## Tuning the minimum direct gap of Zn2SiGeN4 (P2_1) by biaxial strain in the (001) plane

We seek the biaxial strain in the (001) plane that brings the minimum direct gap of Zn2SiGeN4 (P2_1) to 2.68 eV. The tolerance is 0.03 eV. Calculations use PBEsol in VASP 6.6.1. Calculations are available only at -3, -1.5, 0, +1.5 and +3 %.

We start at -1.5 %. This gives 2.80 eV. The value lies above the target. A second run, at -3 %, gives 2.90 eV and shows the direction.

Drawing a straight line through the last two results points to about +0.3 %. At the nearest setting, 0 %, the result is 2.67 eV. This is within the tolerance of the target, so the search stops.